Here is how I looked for the biaxial strain in the (001) plane that brings the mean nearest-neighbour distance of MnFeNiPt (Pmmm) to 2.58 Å, within 0.01 Å. All runs used PET-OMat-S in UPET. Keep in mind that the calculations can only be done at -2.4, -1.2, 0, +1.2 and +2.4 %.

At 0 %, the first result was 2.52 Å. With the current value too low, and given that stretching a crystal usually moves its atoms apart, the sensible next step was +2.4 %. It produced 2.58 Å. This lands close enough to the target of 2.58 Å, and the search ended after two runs.